The question is at which share of Sn replaced by Ga the lattice parameter a of BaSn5 (P6/mmm) reaches 5.07 Å, within 0.07 Å. We answer it with r2SCAN calculations in GPAW 26.7.0. Any run has to use one of 0, 20, 60, 80 and 100 %. Settings in between are not available.

The first run, at 80 %, gives 4.77 Å.

This is below the target, and one run is not enough to know which way to move. At 100 % the result is 4.58 Å.

Drawing a line through the last two points puts the target near 48 %. We take 60 %, the closest option, and get 4.93 Å.

That step went the right way but not far enough, so we go on to 0 %. It gives 5.39 Å.

With the target between 0 % and 60 %, we pick 20 % in the middle range and get 5.26 Å.

Between 20 % and 60 %, which are neighbours, the result passes through 5.07 Å. Still, neither run is within the tolerance. We report 60 % as the closest, at 4.93 Å. A straight line between the two points gives about 43 % for the target.

Here are all of those runs together, in the order we ran them.

```
share replaced (%)  a (Å)
80                   4.77
100                  4.58
60                   4.93
0                    5.39
20                   5.26
```